Change in volume per atom across indium-doped crystals: search for a target value

Goal: a change in volume per atom of 0.803 % (tolerance 0.100 %) among 12 indium-doped crystals. Method: PET-MAD-S 1.6 in UPET 0.3.1, one candidate per run. I start from the distance to the site's neighbours of the candidates, which earlier calculations have already determined. The values are listed below.

```
candidate  crystal structure                                                                 defect  mean distance to neighbours (Å)
ThGeSe                I4/mmm                                             In-doped, cell of 30 atoms                           3.0789
AlGa3O6                   R3                                             In-doped, cell of 40 atoms                           2.1230
TiSiC2                P6_3mc                                             In-doped, cell of 32 atoms                           2.1755
SnC                   P6_3mc                                             In-doped, cell of 32 atoms                           2.2317
SiGeO4                  Cmmm    In-doped, +1.6% biaxial strain in the (001) plane, cell of 24 atoms                           2.0628
AuPd                  P4/mmm                                             In-doped, cell of 32 atoms                           2.8670
SiSnC2                   R3m                                             In-doped, cell of 28 atoms                           2.2579
GeTe                      Cm  In-doped, −1.5% biaxial strain in the (11-20) plane, cell of 32 atoms                           3.0256
Sc5AlN6                 C2/m                                             In-doped, cell of 24 atoms                           2.2655
MoSi2                 P6_222                                             In-doped, cell of 27 atoms                           2.7117
Al8Mo3                  C2/m                                             In-doped, cell of 33 atoms                           2.8208
CuAu3                 P4/mmm    In-doped, +1.5% biaxial strain in the (001) plane, cell of 32 atoms                           2.8727
```

For indium-doped crystals, earlier results show that a larger distance to the site's neighbours mostly goes with a smaller change in volume per atom, and I choose the next candidate on that basis.

My first calculation was for In-doped TiSiC2. It gave 2.624 %.

Since the value exceeds the target, I took In-doped Al8Mo3, whose distance to the site's neighbours is larger at 2.8208 Å. The result was 1.280 %.

From a straight line through the last two results, the target lies at a distance to the site's neighbours of about 3.0498 Å. The run for In-doped GeTe, the nearest remaining candidate at 3.0256 Å, gave 0.520 %.

The two latest results, joined by a straight line, point to a distance to the site's neighbours of roughly 2.9493 Å. I chose In-doped CuAu3, whose distance to the site's neighbours of 2.8727 Å is closest, and got 0.340 %.

For In-doped CuAu3 the value moved the wrong way, so the distance to the site's neighbours is only a rough guide. The search continued. To bring the value up, I picked In-doped AuPd, with a smaller distance to the site's neighbours (2.8670 Å), and got 0.802 %.

For In-doped AuPd I obtained 0.802 %, which meets the target. In total I needed five runs.